Selecting one of the films with (001) faces by its ionisation energy

Which of 14 films with (001) faces has an ionisation energy of 4.79 eV, within 0.10 eV? The ionisation energy is calculated for one candidate at a time with LDA in VASP 6.6.1. Before these calculations, all crystal structures had been relaxed with PBE. For each candidate, the band gap is already known from earlier calculations. The values follow.

| candidate | crystal structure | film | band gap (eV) |
|---|---|---|---|
| Zr3HfO8(001) | Immm | 10.4 Å | 2.539 |
| MgGeO3(001) | C2/m | 11.8 Å | 2.408 |
| HfTiO4(001) | P2_1/c | 10.4 Å | 2.540 |
| ScGaO3(001) | C2/m | 11.7 Å | 2.364 |
| Sc2AlN3(001) | Immm | 18.5 Å | 0.579 |
| CsAlBr4(001) | Pnma | 10.3 Å | 4.055 |
| WPbO4(001) | I4_1/a | 12.3 Å | 3.227 |
| BaO2(001) | I4/mmm | 13.8 Å | 2.215 |
| HfO2(001) | Pbca | 10.2 Å | 3.484 |
| ZrGeO4(001) | I4_1/a | 10.7 Å | 3.531 |
| Sn(001) | diamond | 10.0 Å, H-capped | 0.393 |
| SiGe2Sn(001) | C2/m | 7.1 Å, H-capped | 0.890 |
| ZrO2(001) | P2_1/c | 5.3 Å | 3.799 |
| La4Y2O9(001) | C2/m | 8.8 Å | 3.521 |

Among films with (001) faces, those with a larger band gap mostly have a higher ionisation energy. Earlier results show this. The search uses it.

The search starts with HfTiO4(001). The result is 6.90 eV.

This is above the target. A candidate with a smaller band gap is needed, and Sc2AlN3(001) (0.579 eV) is chosen. It gives 3.71 eV.

A straight line through the last two results reaches the target at a band gap near 1.243 eV. The closest candidate still left is SiGe2Sn(001) (0.890 eV), which gives 4.82 eV.

This is the crystal that was sought. The search ends.